Which of 8 crystals of the CdI2 type has an electron–phonon coupling constant of 0.48, within 0.01, is determined with r2SCAN in the unnamed code, the electron–phonon coupling constant being calculated for one candidate at a time.

Values of the Drude plasma energy, obtained in earlier calculations, are given for each candidate in the following table.

\begin{tabular}{lr}
\hline
candidate & Drude plasma energy (eV) \\
\hline
SiTe2 & 3.479 \\
CaSi2 & 2.957 \\
Ag2O & 4.574 \\
Nb2C & 3.105 \\
TiW2 & 5.803 \\
Ta2C & 3.809 \\
V2C & 2.733 \\
Hf2C & 4.027 \\
\hline
\end{tabular}

For crystals of the CdI2 type, a higher Drude plasma energy has mostly been found together with a larger electron–phonon coupling constant. The next candidate is chosen on this basis. The first candidate is Ta2C, for which an electron–phonon coupling constant of 0.20 is obtained. The result falls short of the target, and a candidate with a higher Drude plasma energy is therefore chosen, namely Ag2O (4.574 eV). It yields 0.48. The target is met by this crystal, so no further candidates are examined.